## Screening crystals with the Heusler structure by volume per atom

Among 8 crystals with the Heusler structure, the target is a volume per atom of 12.64 Å³ to within 0.10 Å³. Calculations use PW91 in GPAW and treat one candidate at a time.

The mean atomic mass of each candidate is already known and listed below.

```json
[
  {"candidate": "AlNi2W", "mean atomic mass (u)": 82},
  {"candidate": "Zn2NiAu", "mean atomic mass (u)": 97},
  {"candidate": "NbMnRu2", "mean atomic mass (u)": 87},
  {"candidate": "MnRh2Sn", "mean atomic mass (u)": 95},
  {"candidate": "NbIrRu2", "mean atomic mass (u)": 122},
  {"candidate": "NbAlRu2", "mean atomic mass (u)": 81},
  {"candidate": "TiZn2Ni", "mean atomic mass (u)": 59},
  {"candidate": "Al2FeCo", "mean atomic mass (u)": 42}
]
```

Within crystals with the Heusler structure, earlier results link a higher mean atomic mass to a larger volume per atom in most cases. Candidates are chosen with this in mind.

The search begins with NbMnRu2, which gives 14.84 Å³.

Too high. Next is Al2FeCo, whose mean atomic mass is lower at 42 u. Result: 11.74 Å³.

Linear estimate from the last two results: a mean atomic mass of about 55 u. Nearest remaining candidate: TiZn2Ni (59 u). Result: 13.52 Å³.

After three runs, the search ends without a match. The results and the guiding rule place the required mean atomic mass between 42 u and 59 u, but no untried candidate falls in that interval. The nearest value came from TiZn2Ni, with 13.52 Å³.